The question is which biaxial strain in the (0001) plane gives LaGa2Pt3 (P6/mmm) a density of 13.058 g/cm³, with a tolerance of 0.030 g/cm³. Runs with PBEsol in SIESTA 5.4.2 settle it. The calculations cover only the settings 0, +1, +2 and +3 %.

The search opens with a run at 0 %. It yields 13.231 g/cm³. So far the value is too high. Given that stretching a crystal usually lowers its density, the search turns to +2 %, where the calculation yields 12.889 g/cm³.

A straight line through the two latest runs meets the target near +1.0 %. The closest setting on offer is +1 %. It returns 13.053 g/cm³. The value falls within the tolerance, which concludes the search.